**Matching a wanted minimum direct gap within crystals that contain fluorine**

This search looks among 15 crystals that contain fluorine for one whose minimum direct gap is 3.684 eV within 0.200 eV, calculating candidates one by one with LDA in GPAW. Earlier calculations provide the formation energy for every candidate, as summarised below.

| candidate | structure | formation energy (eV/atom) |
|---|---|---|
| LiF | zinc blende | −3.0625 |
| K2WPbF12 | Cmmm | −2.6933 |
| NaF | zinc blende | −2.7324 |
| K2WGeF12 | Cmmm | −2.8866 |
| BaLiF3 | cubic perovskite | −3.7292 |
| K2WSnF12 | Cmmm | −2.8890 |
| SrF2 | fluorite | −4.1816 |
| CaAgTeF | P4/nmm | −1.9792 |
| LiPbF3 | cubic perovskite | −2.7269 |
| SrAgTeF | P4/nmm | −2.0410 |
| NaF | P6_3/mmc | −2.8091 |
| SnF2 | fluorite | −2.3494 |
| NaF | rock salt | −2.8775 |
| BaClF | P4/nmm | −3.5147 |
| NaGaF4 | R-3m | −2.7813 |

Earlier results for crystals that contain fluorine show that those with a higher formation energy mostly have a smaller minimum direct gap, and this guided the choice of candidates. The first candidate is NaF (zinc blende), whose minimum direct gap comes out as 5.495 eV. Since the result lies above the target, we turn to a crystal with a higher formation energy, namely SnF2 (−2.3494 eV/atom), which yields 3.248 eV. Since the result lies below the target, we turn to a crystal with a lower formation energy, namely K2WPbF12 (−2.6933 eV/atom), which yields 2.368 eV. The result for K2WPbF12 runs against the rule of thumb and away from the target, indicating that the formation energy does not fully determine it. The search proceeds. Since the result lies below the target, we turn to a crystal with a lower formation energy, namely LiPbF3 (−2.7269 eV/atom), which yields 3.672 eV. The search thus ends with this crystal as the one that was sought.